I looked for a crystal with an ionisation energy of 11.93 eV, within 0.20 eV, among 8 films that contain fluorine, working through them one at a time with PBE0@PBE in GPAW. The geometries come from an earlier relaxation with r2SCAN, not from these calculations. The following table gives the band gap of all the candidates, as found in earlier calculations.

```
candidate     crystal structure    film  band gap (eV)
Cs2PtF6(110)              Fm-3m   9.5 Å          5.381
BaCdAsF(100)             P4/nmm   8.8 Å          2.185
ZnF2(110)                rutile   6.8 Å          6.712
BeF2(0001)               P3_121  12.2 Å         10.187
KHF2(100)                I4/mcm  14.0 Å          9.777
BaClF(100)               P4/nmm   6.5 Å          6.466
Cs3AlF6(110)              Fm-3m   6.5 Å          7.497
SrBrF(100)               P4/nmm   6.3 Å          5.514
```

The choice was guided by earlier results for films that contain fluorine, where those with a larger band gap mostly also have a higher ionisation energy.

I started with SrBrF(100), whose ionisation energy came out at 6.68 eV. This was too low, which called for a larger band gap. I chose BeF2(0001) at 10.187 eV, and the result was 11.95 eV. That matches 11.93 eV, so this crystal is the one the search was after.